**Looking for a target formation energy among crystals of space group P3m1 that contain phosphorus**

So we have 9 crystals of space group P3m1 that contain phosphorus to pick from. Target formation energy: -0.22 eV/atom, tolerance 0.01 eV/atom. Calculations are optB88-vdW in SIESTA 5.4.2, one crystal at a time. We already know the volume per atom of each candidate from earlier calculations. Here they are.

\begin{tabular}{lr}
\hline
candidate & volume per atom (Å³) \\
\hline
In4SbP3 & 29.32 \\
Mn2PBr & 21.61 \\
In2SbP & 31.73 \\
In2AsP & 28.43 \\
GaInP2 & 24.07 \\
In4SbAs2P & 30.84 \\
AlGaInP3 & 23.12 \\
AlGa2AsP2 & 22.24 \\
AlIn2AsP2 & 25.89 \\
\hline
\end{tabular}

Here is a useful trend. Among crystals of space group P3m1 that contain phosphorus, when the volume per atom is larger, the formation energy is mostly higher too. Earlier results show this. We follow it.

The first run is GaInP2, and it gives -0.27 eV/atom.

The value is too low, so we move to a larger volume per atom. We take AlIn2AsP2 (25.89 Å³) and get -0.35 eV/atom.

The rule of thumb didn't hold for AlIn2AsP2. Its result is further from the target. The volume per atom alone doesn't decide it. We carry on. A result below the target calls for a crystal with a larger volume per atom. The next candidate, In4SbP3 (29.32 Å³), gives -0.15 eV/atom.

A linear estimate from the last two results says: volume per atom near 28.12 Å³. The nearest candidate left is In2AsP, with 28.43 Å³. Result: -0.22 eV/atom.

This crystal fits. The search ends here.